Among 11 crystals of space group Imm2, I am looking for one with a formation energy of -0.5691 eV/atom, within 0.1000 eV/atom. I calculate the formation energy one candidate at a time with PBE in VASP. Before choosing, I collected the mean nearest-neighbour distance of each candidate from earlier calculations, as shown in the following table.

| candidate | mean nearest-neighbour distance (Å) |
|---|---|
| LuScTa2O8 | 2.00 |
| ScGaInN3 | 2.19 |
| BaCaHf2O6 | 2.18 |
| TaCrN2 | 2.12 |
| Cd6SiGeO2 | 2.46 |
| CoNiPt | 2.57 |
| BaSrSn | 3.52 |
| CaZn2TeS2 | 2.50 |
| BaSrBi | 3.54 |
| YSc2In2N5 | 2.29 |
| CoNiIrSi6 | 2.34 |

Earlier results for crystals of space group Imm2 indicate that the formation energy tends to be higher when the mean nearest-neighbour distance is larger, so I chose candidates with this in mind.

The first calculation, for YSc2In2N5, gives -0.9346 eV/atom. The value is too low. So the next pick is CaZn2TeS2, whose mean nearest-neighbour distance is larger, at 2.50 Å. It gives -0.9244 eV/atom. Since the result is too low, I moved to CoNiPt, whose mean nearest-neighbour distance is larger at 2.57 Å. The result is -0.0811 eV/atom. None of my three runs produced the crystal I was after. The results and the search rule place its mean nearest-neighbour distance between 2.50 Å and 2.57 Å, and no untried candidate on my list has a value there. The closest was CaZn2TeS2, with -0.9244 eV/atom.